Share of As replaced by Sb as a means of adjusting the band gap of Al4As3P (Cm)

We searched for the share of As replaced by Sb at which the band gap of Al4As3P (Cm) equals 2.09 eV to within 0.04 eV. All runs used HSE06@PBE as implemented in GPAW. All structures were first relaxed with PBE, a method other than the one used here. No setting other than 0, 33.3, 66.7 and 100 % is accessible to the calculations.

The initial run at 33.3 % resulted in 1.55 eV.

Since one run alone gives no direction and the value was too low, a second run followed at 0 %. It yielded 2.12 eV.

This lies within the tolerance of the target value. No further runs are needed.

Between the runs, the value of 2.09 eV would be reached at roughly 1.8 %.